## Finding the biaxial strain in the (001) plane that gives BaScInSi2 (Cmmm) the wanted density of states near the Fermi level

The question here is at which biaxial strain in the (001) plane the density of states near the Fermi level of BaScInSi2 (Cmmm) reaches 0.512 states/eV per atom, within 0.004 states/eV per atom. Calculations with LDA in GPAW are used to answer it. The calculations were performed on crystal structures previously relaxed with PBE. Calculations can be run only at the following settings: -2.4, -1.2, 0, +1.2 and +2.4 %.

The search begins at 0 %. The result is 0.522 states/eV per atom. The value is above the target. With only one run it is not yet clear which direction lowers it, so the next run is at +2.4 %, which gives 0.499 states/eV per atom. A straight line through the last two runs reaches the target at about +1.0 %. The nearest available setting is +1.2 %, which gives 0.512 states/eV per atom. That is within the accepted range of the target, so the search finishes here.